Band gap across crystals that contain indium: progress toward a match

Using PBE in SIESTA 5.4.2, we searched among 13 crystals that contain indium for one whose band gap is 1.082 eV, allowing a deviation of 0.050 eV, and calculated the candidates one by one. Structural relaxation had already been carried out with PBEsol before these values were calculated.

The following table lists the candidates together with their mean atomic mass, known in advance.

```json
[
  {"candidate": "GaInSbN (R3m)", "mean atomic mass (u)": 80.1},
  {"candidate": "In2Ag3Au (P-6m2)", "mean atomic mass (u)": 125.0},
  {"candidate": "Sc4GaInN6 (C2/m)", "mean atomic mass (u)": 37.4},
  {"candidate": "ScGa2InO6 (P-3m1)", "mean atomic mass (u)": 39.5},
  {"candidate": "Nb6InPb (Pm-3)", "mean atomic mass (u)": 109.9},
  {"candidate": "Al2InSb2As (Imm2)", "mean atomic mass (u)": 81.2},
  {"candidate": "Al2GaInN4 (P3m1)", "mean atomic mass (u)": 36.8},
  {"candidate": "In2SbAs (P-4m2)", "mean atomic mass (u)": 106.6},
  {"candidate": "InBP2 (R3m)", "mean atomic mass (u)": 46.9},
  {"candidate": "AlIn2N3 (Cmc2_1)", "mean atomic mass (u)": 49.8},
  {"candidate": "Sc3GaIn2N6 (P3m1)", "mean atomic mass (u)": 43.2},
  {"candidate": "YInN2 (Cmmm)", "mean atomic mass (u)": 57.9},
  {"candidate": "AlIn3N4 (P-43m)", "mean atomic mass (u)": 53.4}
]
```

For crystals that contain indium, previous results indicate that the band gap tends to be smaller where the mean atomic mass is higher, and the choice of the next candidate followed this trend. The first candidate was In2SbAs, whose band gap came out as 0.000 eV. Since the value lay below the target, the next candidate was AlIn3N4, which has a lower mean atomic mass of 53.4 u, and its calculation returned 0.665 eV. As that fell short of the target, Al2GaInN4 followed, a crystal with a lower mean atomic mass (36.8 u), and it gave 1.097 eV. This is the crystal that was sought, so the search ended here after three runs.